### Matching a prescribed density within a set of crystals that contain sulfur

The aim is a density of 2.9 g/cm³ (within 0.1 g/cm³) among 12 crystals that contain sulfur. MACE-MPA-0 calculations in MACE treat one candidate at a time.

Known values of mean atomic mass for all candidates are given in the following table.

```
candidate,structure,mean atomic mass (u)
HfMnCu2S4,I-42m,61
KGdIr2S6,P4/mmm,77
MnIn2AgSeS3,Cm,71
Cd2TeS,P-4m2,96
SnSeS,C2,77
Li3SeS2,P4/mmm,27
LiTa2AgS6,Cmmm,67
Mn2TeS,P-6m2,67
MoSnS4,Imma,57
MgMnSeS,R3m,48
ZnHgS2,Pmc2_1,83
TiAg2WS6,R3,64
```

Within crystals that contain sulfur, previous results link a higher mean atomic mass mostly to a higher density. The next candidate is chosen with this in mind.

For MgMnSeS, the first candidate, the calculated density is 4.1 g/cm³.

Since the value is too high, Li3SeS2 is tried next, having a lower mean atomic mass of 27 u. It yields 2.9 g/cm³.

Matching the target of 2.9 g/cm³, this crystal is the one sought, found after two runs.